**Setting the biaxial strain in the (0001) plane to reach a chosen volume per atom in Si3N4 (P31c)**

The aim is to find the biaxial strain in the (0001) plane that gives Si3N4 (P31c) a volume per atom of 10.498 Å³, to within 0.020 Å³. We run calculations with PET-OMat-S in UPET to find it. The runs are limited to -1, -0.5, 0, +0.5 and +1 %.

At 0 %, the first run gives 10.667 Å³. It is known that stretching a crystal usually gives it more volume. The current value is too high, so the next setting was -0.5 %. This run gave 10.587 Å³. A linear estimate from the last two runs gives about -1.06 %. The closest setting we have is -1 %. The run there gives 10.511 Å³. This result is within the tolerance. The search took three runs in total.